Searching crystals that contain sulfur for a wanted band gap

The task is to find, among 13 crystals that contain sulfur, one with a band gap of 1.394 eV within 0.100 eV. Each candidate is calculated in turn with HISS+SOC in the unnamed code. All structures come from an earlier relaxation with r2SCAN+D3(BJ), a different method. Known in advance is the mean atomic mass of every candidate:

```
candidate  structure  mean atomic mass (u)
WMo3Se6S2         Cm                  84.1
SiGe3S8        I-42m                  41.9
ZrHfS4         P-3m1                  66.3
SiS2        P4_2/nmc                  30.7
Si3GeS8        I-42m                  34.4
C4S3Cl4          P-1                  26.0
HfTiS4         P-3m1                  59.1
C4S3F4           P-1                  20.0
ZrS3          P2_1/m                  46.9
HfSnS4         P-3m1                  70.9
WMo3SeS7          Cm                  64.6
SO2             Aea2                  21.4
SiGeS4        I4_1/a                  38.2
```

Among crystals that contain sulfur, a higher mean atomic mass has mostly gone with a smaller band gap in earlier results, so the search uses this as a guide.

First comes SiGe3S8. Its band gap is 2.763 eV. To bring the value down, ZrHfS4 is taken next, since its mean atomic mass is higher (66.3 u). The result is 2.001 eV. Too high. Next is WMo3Se6S2, chosen for its higher mean atomic mass of 84.1 u, and it gives 1.375 eV. This is the crystal that was looked for, so the search ends here.